Our goal: tune the share of Mg replaced by Hg until the mean nearest-neighbour distance of MgZnO2 (P-4m2) comes to 2.000 Å, to within 0.005 Å. Each run is a MACE-MPA-0+D3(BJ) calculation done in MACE 0.3.16. Keep in mind that runs are possible only at 0, 33.3, 66.7 and 100 %, and at no other setting.

We begin at 100 %, which gives 2.066 Å. Since the first run sat at one end of the range and its value was already too high, there is only one direction left to go. So we move to 33.3 %, which gives 1.997 Å. This is close enough to 2.000 Å, and we can stop after two runs.